### Screening crystals of space group R3m by minimum direct gap

The search asks which of 12 crystals of space group R3m has a minimum direct gap of 1.98 eV, within 0.10 eV. The minimum direct gap is calculated with HSE06@PBE in GPAW, one candidate at a time. The geometries come from an earlier relaxation with PBEsol and were kept as they were for the present calculations.

The table below gives the mean atomic mass of each candidate, which was already known before the search began.

```
candidate,mean atomic mass (u)
LiZn5O3F5,34.06
HfSiGe4N8,43.51
KGaTeS,67.12
ZnPbSe2,107.63
CdAl2O4,32.91
LiInAsCl,58.03
K3Li3AsP,30.50
MgGa3InCdO8,42.05
Ag2IBr,105.64
YAlAsP,55.45
CsClO3,43.27
AgAuI2,139.66
```

Since earlier results for crystals of space group R3m show that those with a higher mean atomic mass mostly have a smaller minimum direct gap, the mean atomic mass served as a guide in choosing the next candidate.

The search starts with Ag2IBr, whose minimum direct gap comes out at 2.11 eV.

Being above the target, this calls for a higher mean atomic mass. The next candidate is therefore ZnPbSe2, whose mean atomic mass of 107.63 u leads to 1.91 eV.

This crystal is the one that was looked for, and the search stopped here.